**Finding the strain along [0001] under uniaxial stress that gives CdSiCS (P3m1) a target minimum direct gap**

I look for the strain along [0001] under uniaxial stress at which the minimum direct gap of CdSiCS (P3m1) comes to 1.841 eV, within 0.020 eV, using HSE06 in VASP 6.6.1. I used structures that had been relaxed beforehand with PBEsol. Runs were possible only at -1.5, -1, -0.5 and 0 %, so the answer is limited to these settings.

The run at -0.5 % comes first and gives 1.967 eV. Too high so far. Since a single run does not fix the direction, I run at -1.5 % as well and get 2.209 eV.

A linear estimate from the last two runs puts the target near +0.02 %, so I run at 0 %, the closest available setting. It gives 1.842 eV. It meets the target of 1.841 eV within the tolerance, so I made no further runs.